The aim of this search is to find which of 15 crystals of space group Imm2 has a band gap of 1.50 eV, within 0.06 eV. The band gap is calculated for one candidate at a time with PW91 in FLEUR MaX-R8.1. The structures used here were relaxed beforehand with PBEsol. For all candidates the mean atomic mass is available in advance. The values are as follows.

```
candidate  mean atomic mass (u)
Si4GeC                    32.83
Nb2SnS                    84.15
PtRu3                    124.57
GePb3C2                  119.71
Al2InP3                   43.62
LuScInN3                  62.79
Mg2Zn3O5                  32.47
Cd2HgSeS2                 94.75
SiGe2                     57.78
ScAlInN3                  38.13
ZnCd2SeS2                 72.22
BaSrBi                   144.64
In3Sb2P                  103.16
In3As2P                   87.55
YScInN3                   48.45
```

Within crystals of space group Imm2, earlier results suggest that the band gap is mostly smaller where the mean atomic mass is higher. The candidates are chosen with this in mind.

The search started from PtRu3, for which the calculated band gap is 0.00 eV.

The result lies below the target. Accordingly, YScInN3 was selected, whose mean atomic mass of 48.45 u is lower. Its calculation yielded 1.20 eV.

The last result is too low, so a crystal with a lower mean atomic mass was taken next: Si4GeC, with a mean atomic mass of 32.83 u. It gave 0.00 eV.

Against expectation, the value for Si4GeC lies further from the target, so the mean atomic mass cannot account for everything. The search is continued nonetheless. Since the value falls short of the target, the next candidate was chosen with a lower mean atomic mass. This is Mg2Zn3O5, at 32.47 u, and the result was 1.49 eV.

This identifies the crystal sought, and no further candidates need to be examined.